Target: a bulk modulus of 259.29 GPa, within 7.00 GPa. Candidates: 11 crystals of space group P-62m. Each is calculated in turn with PET-OMat-S in UPET.

From earlier calculations, the volume per atom is known for every candidate:

```
candidate,volume per atom (Å³)
Ti3Ta3SiGe2,16.233
Ba2NaLiP2,27.626
MnFeSb,15.775
ThIrPb,23.921
Li6CoAs2,14.764
NiRu2,12.885
VIrSi,14.001
CoMoGe,13.534
Y3Te3N,28.415
Co9RhIr2,11.992
VCoSi,12.111
```

In earlier results for crystals of space group P-62m, volume per atom and bulk modulus mostly move in opposite directions. A candidate with a larger volume per atom is therefore expected to have a lower bulk modulus.

The first candidate is ThIrPb, with a bulk modulus of 121.92 GPa. That is too low, so the next candidate has a smaller volume per atom: NiRu2, at 12.885 Å³. It gives 258.23 GPa. This crystal meets the target of 259.29 GPa, and the search ends after two runs.